There are 11 crystals that contain magnesium to choose from. We want a Young's modulus of 209 GPa, with a tolerance of 7 GPa. MACE 0.3.16 computes one candidate at a time with MACE-MPA-0.

The table gives the mean nearest-neighbour distance for each candidate. These values come from earlier calculations.

```
candidate    structure  mean nearest-neighbour distance (Å)
Mg2ZnCdAgAu      P-6m2                               2.7663
MgHgS2              Cm                               2.5012
Mg3ZnO4           R-3m                               2.1280
Mg2HfSnO6           R3                               2.0564
MgNi2Te3        P6_322                               2.7394
Mg2CdAs2         P-4m2                               2.7421
Mg2Zn5O7           R3m                               1.9992
Mg6ZnCdO8         C2/m                               2.1324
Mg2Sb3AsO12       Cmm2                               1.9597
Mg3B2Se6          Pnnm                               2.1743
Mg2ZnCu3          R-3m                               2.6491
```

We limit the rule to crystals that contain magnesium. For these, earlier results show that a larger mean nearest-neighbour distance mostly means a lower Young's modulus. The next candidate is chosen accordingly.

First candidate: Mg3ZnO4, with a Young's modulus of 227 GPa. This is too high. So a crystal with a larger mean nearest-neighbour distance comes next. That is Mg3B2Se6, with a mean nearest-neighbour distance of 2.1743 Å. It gives 55 GPa. Too low. The next candidate needs a smaller mean nearest-neighbour distance. We take Mg6ZnCdO8, at 2.1324 Å. The result is 209 GPa. This crystal is the one we were looking for. The search ends.